### Finding the thickness of a hydrogen-capped film with (100) faces that gives GeSn (Pmma) its wanted minimum direct gap

The task: find the thickness of a hydrogen-capped film with (100) faces that gives GeSn (Pmma) a minimum direct gap of 1.939 eV, within 0.050 eV. We use LDA in CP2K. Only the settings 4.3, 6.5, 8.6 and 10.8 Å are available for a run, and the search stays within them.

Starting at 10.8 Å, we find 0.912 eV. The search starts at the end of the available range, but the value there is too low. As a result, every remaining candidate lies on one side, and 6.5 Å comes next. It yields 1.376 eV. The last step goes the right way but not far enough, so we move on to 4.3 Å. It gives 1.954 eV. With this value inside the tolerance, no further run is needed.